We want the share of Zr replaced by Nb at which ZrB2 (P6/mmm) has a lattice parameter a of 3.117 Å, to within 0.003 Å. The runs use PBEsol in VASP 6.6.1. The available settings are 0, 33.3, 66.7 and 100 %. There are no runs at any other setting.

The first run is at 33.3 % and gives 3.133 Å. 66.7 % next, since the result is too high and a single run shows no direction. It gives 3.115 Å. That is close enough to 3.117 Å, within the tolerance, so the search ends after two runs. Exactly 3.117 Å lies at about 63.0 %, interpolated between runs.